# Exercise: finding a target band gap among crystals of space group P-43m

In this exercise, the band gap of 12 crystals of space group P-43m is calculated one candidate at a time, using PBE in Elk, until one comes within 0.100 eV of 1.660 eV. The crystal structures had been relaxed with PBEsol before these calculations were carried out. For every candidate, the mean atomic mass is already known and is given in the following table.

| candidate | mean atomic mass (u) |
|---|---|
| Al4As3P | 45.5 |
| Ge7Sn | 78.4 |
| Sn5C3 | 78.7 |
| AlGa3P4 | 45.0 |
| Cd4TeS3 | 84.2 |
| Al3BN4 | 18.5 |
| NbCu3S4 | 51.5 |
| Si5C3 | 22.1 |
| Ga4As3P | 66.8 |
| Al4Sb3As | 68.5 |
| ScAl3N4 | 22.7 |
| Al4AsP3 | 34.5 |

For crystals of space group P-43m, previous calculations suggest that as the mean atomic mass rises, the band gap tends to fall. We choose the next candidate on that basis.

First, Cd4TeS3 is calculated, giving a band gap of 0.746 eV. The result is below the target, so we move to a crystal with a lower mean atomic mass. We choose Ga4As3P (66.8 u), which gives 0.804 eV. The value lies below the target, and the next choice is therefore NbCu3S4, with a lower mean atomic mass of 51.5 u. Its result is 1.677 eV. That is within the tolerance, so the search ends here after three runs.